# A search over pressure for a chosen density of GePbCO6 (P2)

The aim was to find the pressure at which the density of GePbCO6 (P2) reached 5.38 g/cm³, within 0.03 g/cm³. This was done with PBE calculations in GPAW. Runs could be performed only at 0, 2.5, 5 and 7.5 GPa.

The first run, at 0 GPa, gave 4.99 g/cm³. The value so far was too low. Since pressure raises the density, the next run used 5 GPa, which gave 5.40 g/cm³.

Since this fell within the tolerance, the search stopped after two runs. Interpolation between the runs put the setting for exactly 5.38 g/cm³ at about 4.76 GPa.